We look for a crystal among 9 crystals that contain potassium whose elastic constant C12 is 17.46 GPa, within 3.00 GPa. The elastic constant C12 is calculated with LDA, using Quantum ESPRESSO, for one candidate after the other.

Earlier calculations give the volume per atom for every candidate, as shown in the following table.

| candidate | volume per atom (Å³) |
|---|---|
| K3NaS2 (Fd-3m) | 27.8 |
| KF (rock salt) | 17.1 |
| K2O (antifluorite) | 19.5 |
| KTaO3 (cubic perovskite) | 12.4 |
| KNbO3 (R3m) | 12.4 |
| K2Se (antifluorite) | 34.2 |
| KLi2BN2 (I4/mmm) | 10.9 |
| KCl (CsCl type) | 23.8 |
| K2Te (antifluorite) | 41.5 |

The choice of candidate is guided by earlier results for crystals that contain potassium, in which a larger volume per atom mostly came with a lower elastic constant C12.

First, we calculate K2Se. The result is 13.95 GPa. The value falls short of the target, so we go to a smaller volume per atom. For KCl (volume per atom 23.8 Å³), the result is 12.83 GPa. Against the rule of thumb, KCl took us further from the target. The volume per atom is clearly not the only factor, so the search continues. Since the result is below the target, we look for a smaller volume per atom. K2O, at 19.5 Å³, gives 19.89 GPa. The search ends here, as this crystal matches what we were looking for.